This section looks for a minimum optical phonon frequency of 193 cm⁻¹, to within 3 cm⁻¹, among 13 crystals of space group Cm. The minimum optical phonon frequency of each candidate is computed separately with PBE+D3(BJ) in the unnamed plane-wave code.

Values of the bulk modulus for all candidates were available from earlier calculations and are collected below.

```
candidate,bulk modulus (GPa)
Bi2I5Br,10.67
SiGe5AsP5,42.68
SiGeP2,39.52
GaInTeSe,24.36
In3TeSeS,22.98
WMo3S8,62.31
WMoTe4,47.84
GaIn3Se4,27.74
Ga2In2TeSe3,28.07
Ga2SbBr,16.12
WMoO4,104.72
TaSn2SeS5,35.13
TaWS4,61.73
```

For crystals of space group Cm, earlier results indicate that the minimum optical phonon frequency is mostly higher where the bulk modulus is higher. The choice of candidates follows this. Starting with WMo3S8, the result is 35 cm⁻¹. The value is too low, so we turn to WMoO4, whose bulk modulus is higher at 104.72 GPa. Its result is 192 cm⁻¹. This crystal satisfies the tolerance and is the one looked for, and the search concludes after two runs.